## Determining the share of Al replaced by B that yields a target lattice parameter c in Al3Ga3Sb5As (Cm)

Calculations with LDA in the unnamed plane-wave code are used to find the share of Al replaced by B at which the lattice parameter c of Al3Ga3Sb5As (Cm) matches 7.12 Å, with a tolerance of 0.03 Å. Runs were possible at 0, 33.3, 66.7 and 100 % only, and the discussion below is confined to these settings.

The search begins at 66.7 %, where the result is 7.03 Å. As the value falls short of the target and the direction of change is not yet known, a second run is carried out at 100 %. It gives 6.87 Å. From the last two runs, a linear estimate gives about 48 %. Of the available settings, 33.3 % lies closest, and it yields 7.18 Å. A linear interpolation between the results for 33.3 % and 66.7 % suggests that the target of 7.12 Å would be reached at approximately 47 %. These two settings are neighbours, however, and neither yields a result within the tolerance, so the search ends without a match. The closer of them is 33.3 %, with 7.18 Å.